At what share of In replaced by Al does the formation energy of Ga2In3Sb5 (C2) reach -0.127 eV/atom, within 0.001 eV/atom? Calculations with PBEsol in GPAW are used to answer this. The settings open to calculation are restricted to 0, 33.3, 66.7 and 100 %.

At 66.7 %, the starting point, the result is -0.118 eV/atom. The value exceeds the target. As one run does not reveal the direction, 33.3 % is tried next, giving -0.109 eV/atom. Since the last step made matters worse, the setting is moved the other way, to 100 %, where the result is -0.127 eV/atom. That result lies within the tolerance, and the search is complete.

The runs described above are listed below in the order in which they were carried out.

| share replaced (%) | formation energy (eV/atom) |
|---|---|
| 66.7 | -0.118 |
| 33.3 | -0.109 |
| 100 | -0.127 |